## GeO2 (P4_12_12): mean nearest-neighbour distance as controlled by thickness of a film with (001) faces

Target: a mean nearest-neighbour distance of 1.745 Å ± 0.001 Å for GeO2 (P4_12_12). The setting varied is thickness of a film with (001) faces, and each run is a MACE-MPA-0+D3(BJ) calculation in MACE. The available settings are limited to 7.2, 10.8, 14.4 and 18 Å.

The first run, at 14.4 Å, gives 1.743 Å. Being too low, the first result leaves the direction open. A second run at 10.8 Å returns 1.738 Å. Reversing direction, the next calculation is at 18 Å. It gives 1.746 Å. This is within the tolerance of the target, so the search ends here.

Each run mentioned above appears in the table that follows, listed in the order in which it was carried out.

| thickness (Å) | mean nearest-neighbour distance (Å) |
|---|---|
| 14.4 | 1.743 |
| 10.8 | 1.738 |
| 18 | 1.746 |